# A crystal with a target minimum direct gap among crystals of space group I-42m

This section asks which of 11 crystals of space group I-42m reaches a minimum direct gap of 1.870 eV, to within 0.100 eV. Candidates are calculated one by one with HSE06 in VASP. Earlier calculations give the volume per atom of every candidate. These values are collected in the table below.

```
candidate   volume per atom (Å³)
NbCu3Te4                    27.4
Li3VO4                      10.6
Mg2AlAgSe4                  25.5
AlCd2AuTe4                  32.6
InCd2CuSe4                  26.9
Li2HgSiSe4                  24.0
AlCd2AgSe4                  26.8
ScGaAg2S4                   23.0
MgZn2CdS4                   21.9
TiCu2HgS4                   20.4
Al4CN2O                     10.8
```

The choice of candidates rests on earlier results for crystals of space group I-42m. In these, the minimum direct gap is mostly smaller where the volume per atom is larger.

The first calculation is for Li2HgSiSe4. It yields a minimum direct gap of 2.333 eV. The result is above the target. The next candidate, AlCd2AgSe4, has a larger volume per atom of 26.8 Å³ and gives 1.861 eV. This crystal is therefore the one that was sought.